Finding the pressure at which TaC (rock salt) reaches a target product of resistivity and mean free path

Which pressure gives TaC (rock salt) a product of resistivity and mean free path of 6.78 ×10⁻¹⁶ Ω m²? We accept results within 0.01 ×10⁻¹⁶ Ω m². The calculations use the unnamed code with PBEsol. Only a fixed set of settings can be used. These are 0, 5, 10 and 15 GPa.

Our first calculation is at 0 GPa. It yields 6.96 ×10⁻¹⁶ Ω m².

The first setting lies at the end of the range. Its value is too high. So the search continues on the one side that is left, with 10 GPa. This gives 6.84 ×10⁻¹⁶ Ω m².

A linear estimate puts the target at about 15.0 GPa. We choose the nearest setting, 15 GPa. The run gives 6.78 ×10⁻¹⁶ Ω m².

That is within the tolerance, so the search stops here.

The next table gives every run from this text, from first to last.

| pressure (GPa) | resistivity × mean free path (×10⁻¹⁶ Ω m²) |
|---|---|
| 0 | 6.96 |
| 10 | 6.84 |
| 15 | 6.78 |